**Search among crystals of three elements for a target band gap**

To identify which of 9 crystals of three elements had a band gap of 3.446 eV within 0.100 eV, the candidates were calculated individually with HSE06@PBE in GPAW. Before these calculations, the structures were relaxed with r2SCAN+D3(BJ).

The following table gives the mean atomic mass of each candidate, which was known before the search began.

| candidate | mean atomic mass (u) |
|---|---|
| Ga4TeSe3 (P2/m) | 80 |
| MoSeS (P-6m2) | 69 |
| GaTlS2 (P-6m2) | 85 |
| BeIBr (Ima2) | 72 |
| TeH2O4 (P2_12_12_1) | 28 |
| HgPbSe2 (R3m) | 141 |
| Zr4Se7S (Pm) | 79 |
| AsPTe3 (C2/m) | 98 |
| WMoSe4 (Pmmn) | 99 |

In earlier results for crystals of three elements, crystals whose mean atomic mass was higher mostly had a smaller band gap. Candidates were chosen with this in mind.

1. AsPTe3 was calculated first, and its band gap was found to be 0.560 eV.
2. Being too low, the result led to the choice of TeH2O4, a crystal with a lower mean atomic mass of 28 u, which yielded 3.474 eV.

With this result the search was complete, as the crystal met the target.